**Cd4TeSe3 (Pmm2): finding the share of Se replaced by S that gives the wanted mean nearest-neighbour distance**

At what share of Se replaced by S does the mean nearest-neighbour distance of Cd4TeSe3 (Pmm2) reach 2.593 Å, within 0.004 Å? We answer this with LDA calculations in CP2K. Only a fixed set of settings can be run: 0, 33.3, 66.7 and 100 %.

At 66.7 %, the first run gives 2.573 Å.

We are below the target, but one run gives no direction. The second run, at 33.3 %, gives 2.591 Å.

That is within the tolerance, so the search stops here.